### Which thickness of a film with (10-10) faces brings AlN (wurtzite) to the wanted electron affinity

To find the thickness of a film with (10-10) faces at which the electron affinity of AlN (wurtzite) comes to 2.995 eV (within 0.006 eV), I did a series of PBE+D4 calculations with CP2K. For the geometries, I used structures relaxed with PBE. Only 5.4, 8.1, 10.8 and 13.5 Å are available as settings for these runs.

At 13.5 Å, the first result was 2.851 eV. After the first result came back too low at an end of the range, the search could only go one way. 10.8 Å was next in line and returned 2.910 eV.

The step was in the right direction but too short, so the next run was at 8.1 Å, giving 2.995 eV. This lands close enough to the target of 2.995 eV, and the search ended after three runs.